The share of Cd replaced by Co required for a set bulk modulus in CdO (rock salt)

For CdO (rock salt), the bulk modulus depends on the share of Cd replaced by Co. Using PBEsol in VASP 6.6.1, we search for the share of Cd replaced by Co that gives 167.56 GPa, within 2.00 GPa. Consider only 0, 25, 50 and 75 %, since runs at any other setting are not possible here.

The first run, at 75 %, gives 182.98 GPa. The first value is too high, and it was obtained at an end of the range. Only one direction is left. Setting 25 % gives 155.50 GPa.

Drawing a straight line through the last two results puts the target near 47 %. The closest setting available is 50 %. It gives 167.14 GPa. This meets the target: at 50 % the value is 167.14 GPa. The search took three runs.

The runs described above are listed below in the order in which they were made.

```
share replaced (%)  bulk modulus (GPa)
75                              182.98
25                              155.50
50                              167.14
```